The aim is to find the biaxial strain in the (0001) plane at which Au3Pt2 (R-3m) has a volume per atom of 16.18 Å³, to within 0.03 Å³. Calculations were performed with PBEsol using SIESTA 5.4.2. The search is restricted to the computed settings, namely -2, -1, 0, +1 and +2 %.

Starting at -2 %, the value obtained is 15.87 Å³. As stretching a crystal usually gives it more volume, and the value obtained so far was too low, the search continued with 0 %. The result was 16.19 Å³. This is within the tolerance, and the search ends here.